Which of these 11 crystals of space group P4/mbm has a density of 9.026 g/cm³, give or take 0.200 g/cm³? One candidate at a time, PBE calculations in SIESTA 5.4.2 answer that. For all candidates, the mean atomic mass is known beforehand:

```
candidate  mean atomic mass (u)
CsGeI3                    117.2
Hf3Si2                    118.3
Sr2HfTiO6                  49.8
La2Pd2Pb                  139.6
Sr2HfRuO6                  55.1
Rb2HCl                     51.8
RbBF4                      28.7
Zr3Si2                     66.0
Ca2Au2Pb                  136.3
SrHfO3                     62.8
Tl2HCl                    111.3
```

The choice is guided by a trend seen in earlier results for crystals of space group P4/mbm: a higher mean atomic mass mostly goes with a higher density.

For RbBF4, the first candidate, the calculation gives 3.868 g/cm³. With the last result too low, CsGeI3 follows (mean atomic mass 117.2 u, which is higher), and it gives 4.423 g/cm³. Too low. Moving to a higher mean atomic mass, the next candidate is La2Pd2Pb at 139.6 u, giving 8.956 g/cm³. Close enough: this is the crystal that was wanted.